The task is to find the share of P replaced by N at which Al3Ga2InP6 (Cm) has a volume per atom of 14.794 Å³, to within 0.500 Å³. Each run uses PBE in SIESTA. Runs can only be done at 0, 16.7, 66.7, 83.3 and 100 %. Nothing in between is available.

We start at 0 % and obtain 22.007 Å³. With the first run at an extreme setting giving too high a value, there was only one way to go, and 66.7 % was run next, giving 15.004 Å³. That is close enough to the target of 14.794 Å³, so the search stops here after two runs.